**Which number of layers gives the wanted electron affinity for MgCl2 (CdI2 type)**

Target: an electron affinity of 2.309 eV for MgCl2 (CdI2 type), within 0.009 eV. I vary the number of layers and calculate with PBE+D3(BJ), using GPAW 26.7.0. I have no settings other than 1, 2, 3 and 4 layers to work with.

First run, at 2 layers: 2.258 eV. Below the target. To find the direction, I add a run at 1 layer. It gives 2.135 eV. Further from the target than before. I switch sides and run 3 layers, which gives 2.307 eV. That meets the target of 2.309 eV, and I end the search.

The runs described above, in the order they were made:

| layers | electron affinity (eV) |
|---|---|
| 2 | 2.258 |
| 1 | 2.135 |
| 3 | 2.307 |